We look for a band gap of 0.407 eV, within 0.040 eV, among 8 crystals that contain lead. Each candidate is calculated separately. The method is LDA+U, the program GPAW. The atomic positions and cells had been relaxed with r2SCAN before these runs.

Each candidate's mean atomic mass is known in advance. It is listed below.

\begin{tabular}{lrr}
\hline
candidate & structure & mean atomic mass (u) \\
\hline
CeCuPbO4 & I4mm & 68 \\
TaFePb2O6 & P4/mmm & 75 \\
TaPb2BiO6 & Pmm2 & 90 \\
Cu2PbO3 & Cmmm & 64 \\
Cu2PbO2 & I4\_1/amd & 73 \\
Pd2PbO3 & Cmmm & 78 \\
TaFePb2O6 & Pmm2 & 75 \\
Sr2CrPbO6 & Fm-3m & 53 \\
\hline
\end{tabular}

Earlier results hold a useful hint for crystals that contain lead. Those with a higher mean atomic mass tend to have a larger band gap. So the mean atomic mass guides the search.

The first candidate is CeCuPbO4. Its band gap comes out as 0.000 eV.

Too low. We need a higher mean atomic mass, so we take TaFePb2O6 (P4/mmm) (75 u). It gives 0.411 eV.

This crystal meets the target of 0.407 eV. The search ends after two runs.